The transverse strain of KNaAl2Te4 (I422) is to be brought to 0.59 %, within 0.06 %, by a suitable choice of strain along [001] under uniaxial stress. The calculations use vdW-DF-cx in SIESTA 5.4.2. The choice is limited to -3, -1.5, +1.5 and +3 %, since these are the only settings at which runs can be made.

The search starts at +1.5 %, with a result of -0.36 %. Here the value is too low, and a crystal that is stretched in one direction usually shrinks across it. This points to -1.5 % as the next setting, which yields 0.29 %.

A straight line through the last two runs reaches the target at about -2.9 %. The nearest available setting is -3 %, which gives 0.62 %. This is close enough to the target to fall within the tolerance, and the search finishes with three runs.